Our goal: tune the biaxial strain in the (0001) plane until the volume per atom of Mg2ZnCdO4 (P3m1) comes to 12.711 Å³, to within 0.020 Å³. Each run is an r2SCAN calculation done in the unnamed plane-wave code. The settings we can run are -1.2, 0, +1.2 and +2.4 %, and those are the only ones available to us.

We begin at 0 %, which gives 12.865 Å³.

The result is too high. It helps to recall that stretching a crystal usually gives it more volume. Following that, we try -1.2 %, which gives 12.711 Å³.

Close enough, so no further runs are needed.